Finding the strain along [100] under uniaxial stress that gives TiTaPb2O6 (P4/mmm) a wanted transverse strain

At which strain along [100] under uniaxial stress does the transverse strain of TiTaPb2O6 (P4/mmm) reach -0.284 %, within 0.030 %? This is answered with PBE calculations in SIESTA. The available settings are -1, -0.5, +0.5 and +1 %. Runs at other values are not possible.

A first calculation at +0.5 % gives -0.131 %. Current value: too high. Because a crystal that is stretched in one direction usually shrinks across it, the search moves toward +1 %. Result: -0.267 %. Since this lies within the tolerance, the setting is accepted and the search ends.